Locating the biaxial strain in the (0001) plane at which TaN (WC type) reached the desired volume per atom

We sought the biaxial strain in the (0001) plane at which TaN (WC type) had a volume per atom of 10.87 Å³, within 0.01 Å³, and answered the question with CHGNet 0.3.0 in the chgnet package. No settings other than -0.5, 0, +0.5 and +1 % could be used for the runs.

Starting at 0 %, the calculation gave 10.91 Å³. The current result was too high. As stretching a crystal usually gives it more volume, the setting was moved to -0.5 %, where the value came out at 10.87 Å³. With this value inside the tolerance, the search was complete after two runs.